**Screening crystals that contain tungsten for a given formation energy**

The formation energy of 13 crystals that contain tungsten is calculated one candidate after another with r2SCAN+D3(BJ) in VASP 6.6.1, until one is within 0.03 eV/atom of -0.64 eV/atom.

From earlier calculations, the volume per atom of each candidate is known. The values are given in the following table.

| candidate | structure | volume per atom (Å³) |
|---|---|---|
| TaNbW2S8 | Pmm2 | 18.7 |
| W4TeSe6S | Cm | 20.8 |
| WMoTeS3 | Pm | 20.0 |
| W3MoTe5Se3 | Pm | 24.2 |
| W4As4IBr3 | Pm | 22.0 |
| HfWTeS3 | P3m1 | 21.8 |
| W2Mo2SeS7 | Pm | 18.2 |
| WMo2Te3Se3 | Cm | 22.8 |
| ZrTaW2Se6S2 | Pm | 21.3 |
| W2TeSe2S | Cm | 21.2 |
| ReW3Se3S5 | P3m1 | 18.8 |
| WMoSe2S2 | P-6m2 | 19.2 |
| W4Se7S | P3m1 | 20.2 |

Among crystals that contain tungsten, a larger volume per atom has mostly gone together with a higher formation energy in earlier results, and the choice was made accordingly.

The search begins with W4TeSe6S, which gives -0.58 eV/atom. The value exceeds the target. Next is W4Se7S, whose volume per atom is smaller, at 20.2 Å³. The result is -0.65 eV/atom. W4Se7S meets the target with -0.65 eV/atom.